Using GPAW with PBE0@PBE, we search for the pressure that brings the band gap of LiBiO3 (R-3c) to 2.736 eV within 0.020 eV. The underlying crystal structures were obtained by relaxation with r2SCAN. Calculations are available only at 0, 2.5, 5 and 7.5 GPa.

The run at 0 GPa returns 2.463 eV. The opening run at an extreme setting came out too low, which leaves settings on one side only. At 5 GPa, the value is 2.684 eV.

The direction is right, the step too small. At 7.5 GPa, further on, the result is 2.787 eV. No setting meets the target of 2.736 eV. It lies between the results for the neighbours 5 GPa and 7.5 GPa, both outside tolerance. 7.5 GPa comes closest, at 2.787 eV, and a straight line between the two gives about 6.3 GPa.